### Screening films with (010) faces by ionisation energy

I looked for a crystal among 9 films with (010) faces with an ionisation energy of 4.94 eV within 0.05 eV, calculating one candidate at a time with PBEsol in VASP. Below is the band gap of each candidate, taken from earlier calculations.

| candidate | crystal structure | film | band gap (eV) |
|---|---|---|---|
| Ag4TeSe(010) | Pc | 4.3 Å | 1.4 |
| Cd2SnO4(010) | Pbam | 14.9 Å | 0.5 |
| CaF2(010) | Pnma | 5.3 Å | 6.9 |
| Si5Ge(010) | Imm2 | 11.6 Å, H-capped | 0.8 |
| AlGaInP3(010) | Imm2 | 7.9 Å | 1.1 |
| NaLiSb2Se4(010) | Cm | 8.6 Å | 0.4 |
| CsI3(010) | Pnma | 17.0 Å | 1.8 |
| Ag2SO4(010) | Fddd | 14.2 Å | 1.2 |
| Li2LuBiS4(010) | C2/m | 3.8 Å | 2.9 |

Among films with (010) faces, a larger band gap has mostly gone with a higher ionisation energy in earlier results. That guided the choice here.

I started with CsI3(010). Its ionisation energy comes out as 5.61 eV.

Too high. I moved to a smaller band gap with Cd2SnO4(010) (0.5 eV), which gives 5.94 eV.

Contrary to expectation from band gap, the result for Cd2SnO4(010) lies further from the target. The search continues with another candidate. Since the value is too high, the next choice is NaLiSb2Se4(010), whose band gap is smaller at 0.4 eV. The result is 4.91 eV.

This is the crystal I was looking for, so the search ends here.